A crystal with the wanted minimum direct gap among crystals that contain gallium

We looked for a crystal with a minimum direct gap of 6.758 eV, give or take 0.200 eV, among 16 crystals that contain gallium. Candidates were calculated one by one with mBJ in VASP. All geometries were relaxed with PBEsol first, and the values here were calculated on those. The candidates and their known values of mean atomic mass are listed below.

\begin{tabular}{lrr}
\hline
candidate & structure & mean atomic mass (u) \\
\hline
Al2GaSb2P & P3m1 & 66.36 \\
Mg2Ga3InO8 & R-3m & 35.76 \\
GaBP2 & P-4m2 & 35.62 \\
GaBAs2 & R3m & 57.59 \\
Sc5AlGaN7 & Cm & 29.97 \\
Sc2Al3GaN6 & Cm & 27.05 \\
Al3GaO6 & R3 & 24.67 \\
ScGaO3 & R3m & 32.54 \\
ScGaO3 & R3c & 32.54 \\
Al2Ga2Bi2Se9 & Pbam & 88.14 \\
AlGaInAs3 & P3m1 & 72.72 \\
MgGa2O4 & spinel & 32.54 \\
LuGa2InO6 & R3 & 52.52 \\
Ga3AsP2 & I-4m2 & 57.67 \\
GaAlP2 & Cm & 39.66 \\
LaGaO3 & R-3c & 51.33 \\
\hline
\end{tabular}

Since earlier results for crystals that contain gallium show a higher mean atomic mass mostly going with a smaller minimum direct gap, the search follows that pattern when choosing candidates.

The search begins with ScGaO3 (R3m), at 4.182 eV.

That is too low, so next comes a crystal with a lower mean atomic mass: Al3GaO6, at 24.67 u. It gives 6.800 eV.

That matches the target of 6.758 eV, so the search ends here.